Sought here is the biaxial strain in the (0001) plane that gives GaIn3O6 (R3) a density of 7.21 g/cm³ within 0.01 g/cm³. The values come from PBEsol in VASP. Sampling is restricted to -2.4, -1.6, -0.8 and 0 %, with nothing in between.

The search begins at 0 %, with a result of 7.09 g/cm³. Next is −1.6 %, chosen because stretching a crystal usually lowers its density and the value so far is too low. It gives 7.21 g/cm³. This falls within the tolerance, so the search for 7.21 g/cm³ ends with two runs.